## The strain along [0001] under uniaxial stress required for a given minimum direct gap of ZnBeS2 (P3m1)

For ZnBeS2 (P3m1), the strain along [0001] under uniaxial stress is sought at which the minimum direct gap equals 3.04 eV, within 0.02 eV. Calculations with PBEsol, carried out in GPAW with local orbitals, provide the answer. It should be understood that results can be obtained solely at 0, +1, +2 and +3 %.

Starting at +2 %, one obtains 2.91 eV. This is too low. Since a single run does not show in which direction to proceed, a second run is made at +3 %. It gives 2.78 eV. On a linear estimate from the preceding two runs, the target should be met near +1.0 %. The next run is at +1 %, the nearest setting available, and gives 3.03 eV. This value lies within the tolerance, so no further runs are needed.

The runs described above are listed below in the order in which they were carried out.

| strain (%) | minimum direct gap (eV) |
|---|---|
| 2 | 2.91 |
| 3 | 2.78 |
| 1 | 3.03 |